Here is our question. At which strain along [010] under uniaxial stress does the band gap of Al2O3 (C2/m) reach 4.73 eV, within 0.01 eV? We answer it with LDA calculations in Quantum ESPRESSO 7.5. Keep in mind that only a few settings are available. They are -1.6, -0.8, 0, +0.8 and +1.6 %.

The first run is at 0 %. It gives 4.77 eV. The result is above the target. We do not yet know the direction to move. We try +1.6 % and get 4.68 eV. The last two runs define a straight line. That line hits the target near +0.71 %. We run at +0.8 %, the nearest setting, and obtain 4.73 eV. The result is close enough to the target of 4.73 eV. We can stop the search now.